Calculations with SevenNet-0 in SevenNet 0.13.0 were performed for one candidate at a time, to identify which of 12 crystals that contain silicon has a maximum zone-centre phonon frequency without LO shift of 816.2 cm⁻¹ within 20.0 cm⁻¹.

The candidates and their known values of mean atomic mass are given in the table below.

| candidate | structure | mean atomic mass (u) |
|---|---|---|
| Si7Ge3Sn2 | P3m1 | 54.3 |
| MgZnSiO4 | Imma | 26.0 |
| HfTaIn2Si2 | P-3m1 | 107.5 |
| NbSiC2 | P6_3mc | 36.3 |
| HfCo2NiSi4 | Pm | 58.4 |
| FeCoNi2Si8 | Cm | 38.1 |
| HfVNiSi2 | I-4m2 | 68.9 |
| ZrSi5Ge2C4 | P3m1 | 35.4 |
| ZrSiO4 | F-43m | 30.6 |
| Si5Sn2C | P-42m | 48.7 |
| Hf2TiVSi4 | Pm | 71.0 |
| Pt4Si3Ge3 | Pm | 108.2 |

The choice of candidates relied on earlier results for crystals that contain silicon, in which the maximum zone-centre phonon frequency without LO shift is mostly lower where the mean atomic mass is higher.

Starting with Si5Sn2C, the maximum zone-centre phonon frequency without LO shift comes out as 585.4 cm⁻¹.

To raise the result, a candidate with a lower mean atomic mass was selected: MgZnSiO4, with 26.0 u. It gives 802.7 cm⁻¹.

The result matches the target of 816.2 cm⁻¹ within the tolerance, so this is the crystal sought.